We look among 10 crystals of space group R-3m for one with a band gap of 1.14 eV, to within 0.20 eV. Each candidate is calculated separately with HSE06@PBE in GPAW. The structures used here were first relaxed with PBEsol. The tabulated values were then calculated on those fixed structures.

We already have the mean atomic mass for all candidates, as listed here.

```
candidate,mean atomic mass (u)
GaAlN2,31
AgAu3O2,122
Cs2CdS2O6,49
NaInS2,50
Cs2ZnS2O6,45
LaOF,58
Cs2MgS2O6,41
NaSbSe2,76
NaAsSe2,64
Cs2HgS2O6,57
```

For crystals of space group R-3m, previous results indicate that the band gap mostly falls as the mean atomic mass rises: a higher mean atomic mass tends to mean a smaller band gap. The choice of candidate follows this trend.

The first candidate is Cs2ZnS2O6, and its band gap comes out at 5.48 eV.

That is above the target, so the next candidate should have a higher mean atomic mass: NaSbSe2, whose mean atomic mass is 76 u. It gives 1.17 eV.

That result is within the tolerance, so this crystal is the one sought.